The task is to find, among 11 crystals of space group P4/mmm, a crystal with a maximum zone-centre phonon frequency without LO shift of 328 cm⁻¹ within 20 cm⁻¹. We use PBEsol in the unnamed plane-wave code and treat the candidates one by one.

For each candidate, the volume per atom is already known from previous calculations. The table collects these values.

<table>
<tr><th>candidate</th><th>volume per atom (Å³)</th></tr>
<tr><td>V2Ni2N</td><td>10.748</td></tr>
<tr><td>Al4Ni3Rh</td><td>12.134</td></tr>
<tr><td>AlRu2Mo</td><td>13.877</td></tr>
<tr><td>Li3Sb</td><td>17.907</td></tr>
<tr><td>Al4GaIr5</td><td>13.443</td></tr>
<tr><td>TiAl5Ir</td><td>16.047</td></tr>
<tr><td>ZrTi2VN4</td><td>9.856</td></tr>
<tr><td>ScNbSn2O6</td><td>13.098</td></tr>
<tr><td>TiGa2Ag</td><td>15.573</td></tr>
<tr><td>Fe5Ni4Pt</td><td>11.386</td></tr>
<tr><td>ZrNbMo2N4</td><td>10.502</td></tr>
</table>

The choice of the next candidate follows a trend seen in earlier results for crystals of space group P4/mmm: a larger volume per atom mostly comes with a lower maximum zone-centre phonon frequency without LO shift. For ZrTi2VN4, our first candidate, the calculation yields 665 cm⁻¹. Since the result exceeds the target, the next candidate has a larger volume per atom. We take TiGa2Ag (15.573 Å³) and find 252 cm⁻¹. From a linear estimate through the last two points, the target requires a volume per atom near 14.521 Å³. The nearest remaining candidate is AlRu2Mo, at 13.877 Å³, which gives 330 cm⁻¹. This is the crystal the search looks for, and the search ends after three runs.